Which of the films that contain tungsten has the wanted surface energy?

Which of 10 films that contain tungsten has a surface energy of 1.137 J/m², within 0.100 J/m²? We calculate the surface energy with r2SCAN+rVV10 in the unnamed code, one candidate at a time.

The table lists the mean nearest-neighbour distance of every candidate, taken from earlier calculations.

```
candidate     crystal structure    film  mean nearest-neighbour distance (Å)
Ta3WMo2(110)             P4/mmm   4.5 Å                                2.659
WSiC2(11-20)               P3m1   6.2 Å                                1.876
SrW2O6(010)                C2/m  13.2 Å                                1.931
RuWN(100)                P4/nmm   7.0 Å                                2.179
TaWC(11-20)                P3m1   9.2 Å                                2.107
NbWMo2(010)                Cmm2   9.1 Å                                2.693
WMoN2(11-20)               P3m1   4.4 Å                                1.960
WO3(100)                 P4/ncc   5.2 Å                                1.754
AlWO4(110)                 C2/m   9.7 Å                                1.854
TaWMo(100)                 I4mm   4.8 Å                                2.585
```

For films that contain tungsten, earlier results link a larger mean nearest-neighbour distance to a higher surface energy in most cases. We let this steer the search. For WSiC2(11-20), our first candidate, the surface energy is 2.444 J/m². That is too high, so we turn to a crystal with a smaller mean nearest-neighbour distance: WO3(100), with 1.754 Å. It gives 1.066 J/m². The result lies within the tolerance of the target, which makes this the crystal we seek.